Using GPAW 26.7.0 with PBEsol, we locate the thickness of a film with (11-20) faces at which Al2AsP (R3m) reaches a minimum direct gap of 2.164 eV to within 0.040 eV. The available settings are limited to 3.9, 7.9, 11.8 and 15.8 Å.

The search begins at 7.9 Å, which gives 1.512 eV.
Since one run alone does not reveal the direction and the value is too low, we try 3.9 Å next and obtain 2.179 eV.
This lies within the tolerance of the target, and the search ends here.